The question here is what biaxial strain in the (100) plane brings the density of Ti2Al3Ru3 (P-4m2) to 6.798 g/cm³, within 0.006 g/cm³. Runs with PET-OMat-S in UPET are used to find it. Within this data set, results can only be looked up at -1.6, -0.8, 0, +0.8 and +1.6 %.

Starting at −1.6 %, the calculation gives 6.857 g/cm³. At this point the value is too high. The search continues on the side given by the fact that stretching a crystal usually lowers its density, which leads to 0 % and a result of 6.798 g/cm³. This is within the tolerance, and the search ends after two runs.